Searching crystals of three elements for a wanted effective electron mass

This entry records a search among 10 crystals of three elements for an effective electron mass of 1.2 mₑ, within 0.1 mₑ. I run LAK in VASP for one candidate at a time. For reference, here is the band gap of every candidate from earlier calculations.

```
candidate     structure  band gap (eV)
YGaN2             P-4m2           1.06
ZrSiC2             P3m1           1.25
MgAl2O4             R3m           5.70
Al4AsP3           P-43m           2.06
HfGeO4           I4_1/a           5.05
HfPtSi     half-Heusler           1.61
Sr4Se3S           Pm-3m           2.93
ThCs2F6           P-62m           6.78
Ga4As3P              Cm           1.30
Al2SbAs           P-4m2           1.32
```

For crystals of three elements, earlier results suggest that the effective electron mass is mostly larger when the band gap is larger. I pick the next candidate with this in mind.

My first calculation is for ZrSiC2. The result is 0.6 mₑ. The result is too low. Next is MgAl2O4, whose band gap is larger at 5.70 eV, and it gives 0.4 mₑ. The rule of thumb fails for MgAl2O4: the result moved away from the target. Clearly the band gap is not all that matters. I keep searching. To bring the value up I go to a larger band gap: ThCs2F6 at 6.78 eV gives 1.2 mₑ. The result is close enough to 1.2 mₑ, which makes this the crystal I was after.